For Ru3Mo3P2 (Pm), we search for the pressure that gives a mean nearest-neighbour distance of 2.4146 Å, within 0.0004 Å, using PBEsol as implemented in VASP. We compute this quantity only at 0, 2, 4 and 6 GPa.

At 0 GPa, the calculation yields 2.4234 Å. So far the value is too high. The known trend that pressure usually brings the atoms closer together points toward 2 GPa, and the run there produces 2.4200 Å.

A linear estimate from the last two runs puts the target near 5.2 GPa, so we run at 6 GPa, the closest available setting, and obtain 2.4147 Å. The result meets the tolerance, and no further runs are needed.